**Finding the share of In replaced by Ga that gives In2AsN (Pmn2_1) a chosen density**

Let's find the share of In replaced by Ga at which the density of In2AsN (Pmn2_1) hits 5.89 g/cm³, within 0.03 g/cm³. We use Quantum ESPRESSO with PBE for each run. Keep in mind that runs are possible only at 0, 25, 50, 75 and 100 %, and at no other setting.

We begin at 100 %, which gives 5.59 g/cm³. Starting at the edge of the available settings gave a value below what we want. Nothing lies past that edge, so the search can only continue inward, with 50 %. That run gives 5.91 g/cm³.

That is within the tolerance of the target, so the search ends here. Interpolating between the runs, the value of exactly 5.89 g/cm³ would sit at about 53.1 %.